Target: a mean nearest-neighbour distance of 2.583 Å for TaSe2 (single layer), within 0.002 Å. The setting varied is biaxial strain in its plane, and each run uses r2SCAN in GPAW. No settings other than -2, -1, 0, +1 and +2 % are available for calculation.

The search starts at −1 %, which gives 2.592 Å. Because stretching a crystal usually moves its atoms apart, a value that is too high points towards −2 %. That setting yields 2.584 Å. That is close enough to 2.583 Å, and the search finishes here.